### Finding the biaxial strain in the (001) plane at which TiVO4 (P2_1/c) reaches the wanted volume per atom

You want to know what biaxial strain in the (001) plane brings the volume per atom of TiVO4 (P2_1/c) to 9.823 Å³, give or take 0.009 Å³. I find out with PBEsol in VASP 6.6.1. I can run the calculations at -1.5, -1, -0.5 and 0 % and at no other settings.

My first run is at 0 %. It gives 10.006 Å³. At this point the result is too high, and stretching a crystal usually gives it more volume. That points to -1 %, and the run there gives 9.884 Å³. Going by a straight line through the last two points, the target lies at about -1.50 %. So I take -1.5 %, the nearest setting, which gives 9.825 Å³. It falls within the tolerance, which ends the search after three runs.

Here are all of those runs in one table, in the order I made them.

```
strain (%)  volume per atom (Å³)
0                         10.006
-1                         9.884
-1.5                       9.825
```